For Zr4Se3S5 (single layer), the biaxial strain in its plane is varied until the calculated ionisation energy equals 6.02 eV within 0.01 eV. All runs use RPBE in GPAW 26.7.0. All crystal structures had been relaxed with PBEsol before the present calculations were made. Calculations are available only at the following settings: 0, +0.8, +1.6 and +3.2 %.

At 0 %, the initial run gives 5.76 eV. With the first run at the limit of the range giving too low a value, the remaining settings all lie on one side of it. Of these, +1.6 % is taken next. The result is 5.90 eV. A linear estimate from the last two runs places the target near +2.97 %. The run is therefore made at +3.2 %, the closest available setting, and gives 6.02 eV. This is within the tolerance of the target, and the search ends.